The goal is a volume per atom of 11.2 Å³, within 0.4 Å³, among 12 crystals that contain oxygen. The candidates are calculated one by one with HSE06 in VASP.

The following table lists the mean atomic mass of all candidates, which is already available.

```
candidate   structure  mean atomic mass (u)
Si3SnO8         P-4m2                 27.58
BaNiO2           Cmcm                 57.01
Ba2TaAsO6       Fm-3m                 62.65
Cs2Rb2Br2O     I4/mmm                 87.51
ZrSnO4           Pmmm                 45.66
Li2CO3       P6_3/mcm                 12.31
Cd4SiSnO8        P2/m                 51.74
CuAgBi2O4       P-6m2                 81.67
Mg4ZnCdO6       P-3m1                 30.92
ZrHfO4         I4_1/a                 55.62
ScAlO3            R3c                 23.99
ZrGeO4         I4_1/a                 37.98
```

The choice is guided by a pattern seen in earlier results for crystals that contain oxygen: a higher mean atomic mass mostly comes with a larger volume per atom.

The search begins with Ba2TaAsO6, at 14.1 Å³. The target lies below this value. The next crystal should have a lower mean atomic mass, and ZrHfO4, at 55.62 u, is chosen. Its result is 11.0 Å³. With 11.0 Å³, ZrHfO4 meets the target of 11.2 Å³, and the search ends after two runs.